Calculations with r2SCAN in VASP 6.6.1 were used to locate the biaxial strain in the (001) plane at which the minimum direct gap of HfSiGeN4 (Cm) came to 1.916 eV, within 0.030 eV. All calculations used structures previously relaxed with PBE. Only the settings -2.4, -1.2, 0, +1.2 and +2.4 % were available for the calculations.

The first run, at 0 %, gave 1.965 eV. The first value was too high. To find the direction of change, a run at +2.4 % was added, yielding 1.675 eV. The target lay between the results at 0 % and +2.4 %, so the next run was made at +1.2 %, between them. It gave 1.835 eV. No setting satisfied the tolerance. The target of 1.916 eV fell between the results for 0 % and +1.2 %, which are neighbours among the available settings. 0 % gave the nearest value, 1.965 eV. A straight-line interpolation between the two results reached the target at about +0.5 %.